**Tuning the density of Sc3BN4 (Pm) by pressure**

At which pressure does the density of Sc3BN4 (Pm) come to 3.58 g/cm³, within 0.01 g/cm³? I used PBEsol calculations in VASP to find out. Calculations are possible at 0, 3, 6 and 9 GPa only, and at no other setting.

My first run was at 0 GPa, and the result is 3.49 g/cm³. So far the value is too low. Since pressure raises the density, I moved to 3 GPa, which gives 3.58 g/cm³. I accepted this value, since it lies within the tolerance, and made no further runs.